Among 13 films with (11-20) faces, we calculate the ionisation energy of one candidate at a time with HSE06 in VASP 6.6.1, looking for one within 0.100 eV of 6.500 eV. These calculations start from structures that had already been relaxed with another method, r2SCAN.

Previous calculations provide a starting point: the band gap of each candidate, shown here.

| candidate | crystal structure | film | band gap (eV) |
|---|---|---|---|
| Cd2TeS(11-20) | R3m | 8.7 Å | 2.25 |
| CdHg2Te2Se(11-20) | P3m1 | 9.2 Å | 1.54 |
| Al2GaSb3(11-20) | P3m1 | 4.3 Å | 1.99 |
| Cd2HgTe2Se(11-20) | P3m1 | 4.5 Å | 2.36 |
| Ga4BSb2As3(11-20) | R3m | 8.0 Å | 1.11 |
| CaSb2O6(11-20) | P-31m | 8.0 Å | 3.43 |
| KBrO3(11-20) | R3m | 8.9 Å | 5.79 |
| ZnCdO2(11-20) | R3m | 6.9 Å | 2.20 |
| ZnIn4P4S(11-20) | R3m | 6.2 Å | 1.34 |
| SrAlSnH(11-20) | P3m1 | 8.9 Å | 0.79 |
| Sn2Pb3Se4S(11-20) | R3m | 6.4 Å | 0.91 |
| ScAlN2(11-20) | R3m | 8.2 Å | 2.83 |
| Zn2BeSe2S(11-20) | P3m1 | 7.6 Å | 3.59 |

Past results for films with (11-20) faces point the way, since a larger band gap in these crystals has mostly come with a higher ionisation energy.

1. The search begins with ScAlN2(11-20), giving 4.786 eV.
2. Since the value falls short, we look for a larger band gap and choose KBrO3(11-20), with 5.79 eV. Its result is 7.577 eV.
3. The result is above the target, so we turn to a crystal with a smaller band gap, namely Zn2BeSe2S(11-20) (3.59 eV), which gives 6.504 eV.

So this is the crystal we set out to find, and it took three runs to get there.